# Search over biaxial strain in the (001) plane for a target Drude plasma energy in LaS (rock salt)

At which biaxial strain in the (001) plane does the Drude plasma energy of LaS (rock salt) come to 5.836 eV, to within 0.010 eV? Calculations with r2SCAN in the unnamed code are used to answer this. Calculations are available only at the following settings: 0, +1, +2 and +3 %.

A first calculation at +2 % returns 5.638 eV.

As the result falls short of the target and the direction of change is not yet known, a further run follows at 0 %, giving 5.830 eV. The result is within the tolerance, so no further run is needed. In total, two runs were made.